The question is which of 15 crystals that contain yttrium has a maximum zone-centre phonon frequency without LO shift of 992.12 cm⁻¹, within 30.00 cm⁻¹. The maximum zone-centre phonon frequency without LO shift is calculated with SevenNet-0 in SevenNet, one candidate at a time.

Earlier calculations give the mean nearest-neighbour distance of each candidate, as listed in the table below.

```
candidate,structure,mean nearest-neighbour distance (Å)
CaYPS,P4/mmm,2.841
Y4P3F3,P2/m,2.350
YTaO4,P2_1,2.050
YScGa6N8,C2/m,2.102
YMoSi,P4/nmm,2.718
SmY2ClO4,P4/mmm,2.380
LuYMgO4,I4mm,2.020
CaYCuAgO5,P4mm,2.129
YScGa2O6,P-3m1,2.006
YSn3,Fm-3m,3.283
LaYSi2O7,C2,1.769
YMgAuPb,F-43m,3.133
Y4As3F3,P2/m,2.381
Lu2YN3,Immm,2.378
YSc2B2N5,Immm,1.883
```

The choice is guided by earlier results for crystals that contain yttrium, in which the maximum zone-centre phonon frequency without LO shift mostly falls as the mean nearest-neighbour distance rises.

The calculation for YScGa2O6, the first candidate, yields a maximum zone-centre phonon frequency without LO shift of 668.05 cm⁻¹. As the result is too low, the search moves to a smaller mean nearest-neighbour distance and takes LaYSi2O7 (1.769 Å), which comes out at 979.20 cm⁻¹. With this the result falls inside the tolerance, which identifies the crystal that was looked for.